Searching crystals of space group C2/m for a target formation energy

Target: a formation energy of -0.703 eV/atom, within 0.090 eV/atom. Candidates: 15 crystals of space group C2/m. Method: PBE in SIESTA 5.4.2, one crystal per run. Earlier calculations give the following values of volume per atom for the candidates:

\begin{tabular}{lr}
\hline
candidate & volume per atom (Å³) \\
\hline
Ta3Nb2C5 & 11.3 \\
W3Mo2 & 16.1 \\
CdPbTe2 & 32.1 \\
CoAu2Rh & 15.7 \\
Pb2BiPS6 & 23.9 \\
Ga2Ni3Sb2 & 17.4 \\
Si2Ge & 21.8 \\
Li5NbO5 & 10.0 \\
TiIr3O8 & 10.9 \\
Sn6SeS5 & 25.9 \\
ScInN2 & 12.4 \\
LaTaPb2O6 & 16.0 \\
Li2Ag5 & 16.9 \\
Na2CO3 & 12.0 \\
ZrHfCo4Si4 & 13.5 \\
\hline
\end{tabular}

We rely on a trend seen earlier for crystals of space group C2/m: where the volume per atom is larger, the formation energy is mostly higher as well. This helps decide which candidate comes next.

1. First up is Pb2BiPS6, with a calculated formation energy of -0.268 eV/atom.
2. To bring the value down toward the target, we try a smaller volume per atom. Si2Ge, at 21.8 Å³, gives 0.018 eV/atom.
3. With Si2Ge, the value moved further from the target, which the rule of thumb did not predict. Volume per atom alone is not enough, so we keep searching. Since the value is too high, the next choice is W3Mo2, whose volume per atom of 16.1 Å³ is smaller. It yields -0.005 eV/atom.
4. That is above the target, so the next candidate should have a smaller volume per atom: TiIr3O8, whose volume per atom is 10.9 Å³. It gives -1.394 eV/atom.
5. According to a straight line through the two most recent results, the target corresponds to a volume per atom of about 13.5 Å³. The candidate closest to this value is ZrHfCo4Si4, with 13.5 Å³, and it produces -0.765 eV/atom.

This is close enough to the target, and the search among the candidates ends here after five runs.